This part looks for a crystal among 12 crystals that contain nitrogen whose density is 4.77 g/cm³, with a tolerance of 0.40 g/cm³. Candidates are calculated one after the other with r2SCAN, using the unnamed plane-wave code. The table below lists the known mean atomic mass for each of the candidates.

```
candidate   structure  mean atomic mass (u)
HfTa2NbN4        Pmm2                 86.17
Al5InPN5         P3m1                 29.23
TaN            I4_1md                 97.48
Nb3CN2         I4/mmm                 53.12
HfNb3N4          Imm2                 64.15
ZnWN2        P6_3/mmc                 69.31
Hf2Ti3TaN6         Cm                 63.80
TiW2CN2         P-6m2                 75.93
Ta2WCN2         P-6m2                 97.63
Ti2N2O         Cmc2_1                 27.95
SrTaNO2        I4/mcm                 62.91
YAl2N3         P2_1/m                 30.82
```

The choice of candidates was guided by a trend seen in earlier results for crystals that contain nitrogen: those with a higher mean atomic mass mostly have a higher density. The search starts with TaN, which gives 15.02 g/cm³. The value is too high. The next choice is therefore Al5InPN5, which has a lower mean atomic mass of 29.23 u, and its result is 3.87 g/cm³. The last two results give a straight line. The target lies at a mean atomic mass of about 34.74 u. Of the candidates left, YAl2N3 is closest (30.82 u). It gives 4.74 g/cm³. The result is within the tolerance, which means this crystal is the answer, found after three runs.